The question is at which biaxial strain in the (11-20) plane the minimum direct gap of Zn3HgTe4 (P3m1) reaches 0.942 eV, within 0.020 eV. I approached it with r2SCAN calculations in GPAW 26.7.0. It should be said that the calculations are restricted to -1.5, 0, +1.5 and +3 %.

At 0 %, the calculation gives 0.879 eV. Because the result is too low and the trend is not yet known, I ran a second calculation at +1.5 %. The result was 0.696 eV. The direction was wrong, so I tried -1.5 % on the other side instead, which gave 0.941 eV. This meets the target within the tolerance. The search is complete after three runs.

Below is a summary of every run mentioned above, listed in the order in which it was made.

```
strain (%)  minimum direct gap (eV)
0                             0.879
1.5                           0.696
-1.5                          0.941
```